Sought: which of 14 crystals that contain phosphorus has a band gap of 1.9 eV, within 0.1 eV. The band gap is calculated with r2SCAN+D3(BJ) in GPAW, one candidate at a time. A separate r2SCAN relaxation preceded these calculations. For guidance, the already known mean atomic mass of every candidate is tabulated below.

| candidate | mean atomic mass (u) |
|---|---|
| Al4As3P (Pmm2) | 45.5 |
| In2AsP (R3m) | 83.9 |
| Al2Ga4As3P3 (Pm) | 54.2 |
| In2CdSnP4 (I-42m) | 73.1 |
| Sn2AsP (R3m) | 85.8 |
| Ga3AsP2 (P-3m1) | 57.7 |
| GaInSbP (P4mm) | 84.3 |
| Mg3P2 (P-3m1) | 27.0 |
| Al6AsP5 (Cm) | 32.6 |
| Al3As2P (I-4m2) | 43.6 |
| InP (zinc blende) | 72.9 |
| Ga2In2SbAsP2 (Cm) | 78.5 |
| In6SbAs4P (P3m1) | 95.1 |
| Ga5As3P2 (Imm2) | 63.5 |

Previous results for crystals that contain phosphorus indicate that a higher mean atomic mass mostly comes with a smaller band gap. Candidates were chosen with this in mind.

The first candidate is In2AsP, with a band gap of 0.5 eV.

The value lies below the target. A lower mean atomic mass is therefore sought, and Al3As2P, at 43.6 u, gives 1.8 eV.

The target is met by Al3As2P, at 1.8 eV. The search ends after two runs.